## Screening crystals of space group R3m that contain arsenic for a target formation energy

The goal was to identify which of 15 crystals of space group R3m that contain arsenic has a formation energy of −0.22 eV/atom to within 0.04 eV/atom. For this purpose, the formation energy was calculated with r2SCAN+rVV10 in VASP, one candidate after another. Earlier calculations provide the mean nearest-neighbour distance for each candidate, and these values are collected in the following table.

| candidate | mean nearest-neighbour distance (Å) |
|---|---|
| AlSbAsP | 2.37 |
| AlGaAsN | 2.03 |
| BSbAsP | 2.14 |
| Y2Pt2SbAs | 2.77 |
| Al2SbAs | 2.51 |
| ScAsTe2Se | 2.79 |
| GaAsTeSe2 | 2.68 |
| InBSbAs | 2.28 |
| Ga2In3Sb4As | 2.66 |
| K4CdAsP | 2.93 |
| GaBSbAs | 2.25 |
| AsPTe2Se | 2.75 |
| GaBBiAs | 2.28 |
| SbAsTe2Se | 2.89 |
| As2Te2S | 2.73 |

Among crystals of space group R3m that contain arsenic, earlier results indicate that a larger mean nearest-neighbour distance is mostly accompanied by a lower formation energy. This relation was used to select the next candidate.

1. The initial calculation, for BSbAsP, gives 0.00 eV/atom.
2. As the value lies above the target, the search continued with InBSbAs, which has a larger mean nearest-neighbour distance of 2.28 Å and gives 0.11 eV/atom.
3. Contrary to the rule of thumb, the result for InBSbAs moved away from the target, indicating that the mean nearest-neighbour distance is not the sole factor, and the search continued with the remaining candidates. As the value lies above the target, the search continued with AlSbAsP, which has a larger mean nearest-neighbour distance of 2.37 Å and gives 0.11 eV/atom.
4. This is above the target, so we turned to a crystal with a larger mean nearest-neighbour distance, namely Ga2In3Sb4As (2.66 Å), which gives −0.21 eV/atom.

This crystal is therefore the one sought, and the search ended after four runs.